Finding the strain along [0001] under uniaxial stress that gives BaCl2 (P-62m) the wanted volume per atom

For BaCl2 (P-62m), I'm looking for the strain along [0001] under uniaxial stress that gives a volume per atom of 28.107 Å³ ± 0.020 Å³, using PBEsol in VASP. The settings we could run are -3, -2, -1 and 0 %. Nothing in between was computed.

The first calculation, at 0 %, gives 28.480 Å³. Stretching a crystal usually gives it more volume. Given that the value is too high, -2 % is the sensible next setting, and it gives 28.237 Å³. A linear estimate gives about -3.1 %. The closest available setting is -3 %, with 28.116 Å³. This one is inside the tolerance, and the search ends with three runs.